For MgSiO3 (Cmcm), the strain along [100] under uniaxial stress is varied until the band gap comes to 5.084 eV, within 0.020 eV. The calculations use PBEsol in Quantum ESPRESSO. No settings other than -1.2, 0, +1.2 and +2.4 % can be run.

Starting at 0 % gives 4.991 eV.

This is below the target. One run does not show which way to go, so a second run is made at -1.2 %. It gives 5.070 eV.

This matches the target within tolerance. Two runs in total.